**Screening point defects in crystals that contain tantalum by defect formation energy**

We have 14 point defects in crystals that contain tantalum. We want one whose defect formation energy is 2.9 eV, give or take 0.3 eV. Candidates are calculated one by one with PBEsol in the unnamed code. We start from known values. Earlier calculations give the maximum shift of a host atom listed here for each candidate.

| candidate | crystal structure | defect | max. shift of a host atom (Å) |
|---|---|---|---|
| Hf2Ta3NbC6 | Pm | Hf vacancy (site 2 of 2), cell of 23 atoms | 0.082 |
| Ta2BP | R-3m | C interstitial, cell of 29 atoms | 0.758 |
| Zr2TaGe2 | P4/mbm | Zr vacancy, cell of 39 atoms | 0.235 |
| Ta2Mo2AsP3 | Cm | Ta vacancy (site 1 of 2), cell of 23 atoms | 0.159 |
| TiTaNb2C4 | P2/m | Nb vacancy (site 1 of 2), cell of 31 atoms | 0.075 |
| Li2TaNbO6 | R3 | Li vacancy (site 1 of 2), cell of 39 atoms | 0.145 |
| Ba3TiTa2O9 | P-3m1 | Ti-on-Ta antisite, cell of 45 atoms | 0.049 |
| Ta2Nb2C3 | R3m | Ta interstitial, cell of 29 atoms | 2.183 |
| HfTa2NbC4 | C2/m | C vacancy (next to 1 Hf, 2 Nb and 3 Ta), cell of 31 atoms | 0.112 |
| ZrHfTa2N2 | P4mm | Ta-on-Hf antisite, cell of 24 atoms | 0.043 |
| TaNbC2 | Pmma | Nb-on-Ta antisite, cell of 32 atoms | 0.005 |
| TaNbCN | Pmm2 | C vacancy, cell of 31 atoms | 0.046 |
| Ta4Nb4CN3 | P3m1 | C-on-N antisite (site 3 of 3), cell of 48 atoms | 0.012 |
| Ba2NaTa3O9 | P-3m1 | Ta interstitial, cell of 31 atoms | 0.998 |

In point defects in crystals that contain tantalum, maximum shift of a host atom and defect formation energy mostly move together. Those with a larger maximum shift of a host atom tend to have a higher defect formation energy. We choose with this in mind.

First up is the Nb-on-Ta antisite in TaNbC2, with a result of 0.1 eV. The result is below the target. We move to the C interstitial in Ta2BP, with a larger maximum shift of a host atom of 0.758 Å. Its result is 2.8 eV. This is the crystal we were looking for.